## Search for a prescribed ionisation energy among films with (100) faces

PBEsol calculations in VASP, one candidate at a time, are used to find which of 9 films with (100) faces reaches an ionisation energy of 5.79 eV within 0.10 eV. Previously calculated band gaps of the candidates are given below.

| candidate | crystal structure | film | band gap (eV) |
|---|---|---|---|
| Mg2SnO4(100) | Pbam | 7.8 Å | 1.7 |
| K2S3(100) | Cmc2_1 | 10.7 Å | 1.4 |
| ZrTiO4(100) | Pmma | 3.9 Å | 2.9 |
| SiGe(100) | Pmma | 7.9 Å, H-capped | 1.2 |
| CsPbBr3(100) | I4/mcm | 4.1 Å | 1.9 |
| Al2InSbAs2(100) | Imm2 | 8.4 Å | 0.9 |
| MgCdSe2(100) | Pmn2_1 | 8.5 Å | 2.0 |
| NbGaO4(100) | C2/m | 11.9 Å | 3.3 |
| Mg4HgTe5(100) | I-4 | 15.3 Å | 0.8 |

Earlier results show that films with (100) faces with a larger band gap mostly have a higher ionisation energy. The selection follows this trend.

The calculation begins with MgCdSe2(100) and yields 6.04 eV.

The value is too high. CsPbBr3(100), with a smaller band gap (1.9 eV), gives 5.83 eV.

This crystal fulfils the requirement, and the search is complete after two runs.